The pressure at which the minimum direct gap of Ca2TaSbO6 (I4/m) comes to 1.55 eV, within 0.01 eV, is sought. Calculations were performed with r2SCAN+D3(BJ) in the unnamed code. No settings other than 0, 2, 4 and 6 GPa were considered in the calculations.

The first run, at 0 GPa, gives 1.76 eV. A value that was too high was obtained in the first run, which used one of the two extreme settings. The remaining candidates all lay on one side, and 4 GPa was taken next. The result was 1.62 eV.

By a linear estimate from the last two runs, the target lies at about 6.0 GPa. The run is made at the nearest available setting, 6 GPa, and gives 1.55 eV. The target 1.55 eV is thereby reached within the tolerance, and no further runs were made.